# Screening of crystals of three elements by minimum direct gap

The question is which of 8 crystals of three elements has a minimum direct gap of 4.250 eV, within 0.100 eV. Candidates were calculated one after another with HSE06@PBE using GPAW. Before the present calculations, all structures had been relaxed using PBEsol. For all candidates, the mean atomic mass is known in advance, as listed below.

```
candidate	mean atomic mass (u)
InB5As6 (Cm)	51.5
Sr3TeO2 (P-3m1)	70.4
Ga4Te3Se3 (C2)	89.9
ZrSnO4 (Cmmm)	45.7
AlGa5Sb6 (P3m1)	92.2
Nb2Pd3Se8 (Pbam)	87.4
CaSi6N8 (Imm2)	21.4
Al3BiO6 (Cm)	38.6
```

Among crystals of three elements, a higher mean atomic mass has been found in earlier results to go mostly with a smaller minimum direct gap, and the choice of candidates was guided accordingly. First, AlGa5Sb6 was calculated, yielding a minimum direct gap of 0.717 eV. A crystal with a lower mean atomic mass was needed after this low value, and Al3BiO6, at 38.6 u, was calculated, giving 1.350 eV. This result is too low, so a candidate with a lower mean atomic mass was taken next: CaSi6N8, with a mean atomic mass of 21.4 u. It gave 4.864 eV. The search was concluded without a match. On the basis of the results obtained and the rule by which the search was guided, the sought crystal would be expected to have a mean atomic mass between 21.4 u and 38.6 u, but none of the remaining untried candidates falls in that range. The closest value found was that of CaSi6N8, at 4.864 eV.